## A search among crystals that contain aluminium for a given minimum optical phonon frequency

This page tracks a search through 12 crystals that contain aluminium for a minimum optical phonon frequency of 33.5 cm⁻¹ within 5.0 cm⁻¹, with each candidate calculated separately in UPET 0.3.1 at the PET-OMat-S level. For each candidate, the bulk modulus is known from earlier work, and the table below summarises it.

| candidate | structure | bulk modulus (GPa) |
|---|---|---|
| Al5Co2NiIr2 | P2/m | 187.79 |
| AlCuAgPt | Pmmm | 145.57 |
| Zr3Hf2Al | R32 | 92.11 |
| Ta3NbAl8 | P3m1 | 138.50 |
| Ti4AlPbC2 | P-6m2 | 126.95 |
| Al4GaHgSe8 | F-43m | 56.54 |
| Al4AuPt | Cccm | 115.82 |
| Al2GaP2N | Imm2 | 99.75 |
| Al2GaP2N | Cm | 99.48 |
| Al3GaB2N6 | P31m | 224.98 |
| ScAl2GaN4 | Cm | 166.64 |
| AlIn4Sb2As3 | Cm | 45.40 |

To pick candidates, we rely on what earlier results for crystals that contain aluminium show: those with a higher bulk modulus mostly also have a higher minimum optical phonon frequency.

The first candidate is Ta3NbAl8, and its minimum optical phonon frequency comes out as 88.7 cm⁻¹.

The target lies below this value. The next crystal should have a lower bulk modulus, and Al2GaP2N (Cm), at 99.48 GPa, is chosen. Its result is 125.2 cm⁻¹.

The result for Al2GaP2N (Cm) moved away from the target, against the rule of thumb, so the bulk modulus is clearly not all that counts. The search continues. Because the result is too high, we choose AlIn4Sb2As3 next, whose bulk modulus of 45.40 GPa is lower. Its value is 37.3 cm⁻¹.

This is the crystal we were looking for, so the search ends here, after three runs.